We search 13 crystals that contain lanthanum for a volume per atom of 9.996 Å³. The tolerance is 0.200 Å³. Candidates are calculated one after the other with LDA in the unnamed plane-wave code.

For each candidate, the known mean atomic mass is given below.

| candidate | mean atomic mass (u) |
|---|---|
| LaLuAl2O6 (I-42m) | 46.4 |
| La2MnRuO6 (Fm-3m) | 53.0 |
| LaTiAlPbO6 (F-43m) | 51.7 |
| La2Ti3AuSi4 (P-4m2) | 73.1 |
| LaCo2Ge (R-3m) | 82.4 |
| La3YO6 (Cm) | 60.2 |
| LaNbAlPbO6 (F-43m) | 56.2 |
| LaZrAlPbO6 (F-43m) | 56.0 |
| LaYO3 (C2/m) | 55.2 |
| LiLaSO (P4/nmm) | 48.5 |
| La2TiVO6 (Fm-3m) | 47.3 |
| LaHfAlPbO6 (F-43m) | 64.8 |
| LaY4N5 (R-3m) | 56.5 |

This trend holds for crystals that contain lanthanum in earlier results: a higher mean atomic mass mostly means a larger volume per atom. It guides the next choice.

1. We start with LaNbAlPbO6. It gives 11.631 Å³.
2. Too high, so a crystal with a lower mean atomic mass is tried: LiLaSO, at 48.5 u, which gives 16.500 Å³.
3. The result for LiLaSO moved away from the target, against the rule of thumb. So mean atomic mass is not all that counts. The search goes on. Since the value is too high, we try LaLuAl2O6. Its mean atomic mass of 46.4 u is lower. The result is 10.031 Å³.

This crystal is the one sought, and the search stops.